Target refractive index at 589 nm within crystals of three elements

Target: a refractive index at 589 nm of 1.96, within 0.05, among 12 crystals of three elements. Candidates are run one by one with TASK in VASP 6.6.1. Structures were relaxed beforehand with HSE06. Candidates and their band gap, known from earlier calculations:

| candidate | structure | band gap (eV) |
|---|---|---|
| MgSiO3 | Cmcm | 7.6 |
| MgSiAs2 | I-42d | 2.1 |
| Ba2SnO4 | I4/mmm | 4.3 |
| Mg3BN3 | P4/mmm | 1.5 |
| MgSiO3 | R-3 | 8.9 |
| YAlO3 | cubic perovskite | 4.2 |
| MgGeP2 | I-42d | 2.2 |
| BeGeP2 | I-42d | 1.4 |
| TiSnO3 | P4mm | 1.8 |
| CuBS2 | I-42d | 2.3 |
| LaAlO3 | cubic perovskite | 4.9 |
| CuBSe2 | I-42d | 2.1 |

Among crystals of three elements, a larger band gap has mostly gone with a lower refractive index at 589 nm in earlier results, and the choice follows this. First: CuBSe2, with a refractive index at 589 nm of 3.02. Too high, so next is LaAlO3, with its larger band gap (4.9 eV). It comes out at 1.99. This is the crystal that was sought, and the search ends.